The task is to bring the electron affinity of MgCdSe2 (P3m1) to 3.77 eV, within 0.02 eV, by changing the thickness of a film with (11-20) faces. Each run is a PBEsol calculation in GPAW 26.7.0. The available settings are 4.3, 6.4, 8.5 and 10.7 Å. Runs at any other setting are not possible.

The first run, at 10.7 Å, gives 4.07 eV. The first run used the setting at one end of the range, and its result was too high. Only settings on one side remain. The next run uses 6.4 Å and gives 3.78 eV. That is within the tolerance, so the search stops here.